# Biaxial strain in the (001) plane as a control on the in-plane stress of Ir (fcc)

The task is to find the biaxial strain in the (001) plane at which the in-plane stress of Ir (fcc) reaches 17.3 GPa, within 2.0 GPa, using r2SCAN calculations in the unnamed code. Runs are possible at -3, -1.5, +1.5 and +3 % only, so the answer has to be one of these settings.

The search begins at -1.5 %, with a result of -11.4 GPa.

With the value too low, the choice of the next setting follows from the fact that more stretching needs more tensile stress. It is +3 %, with a result of 17.9 GPa. That result lies close enough to 17.3 GPa, so no further run is needed.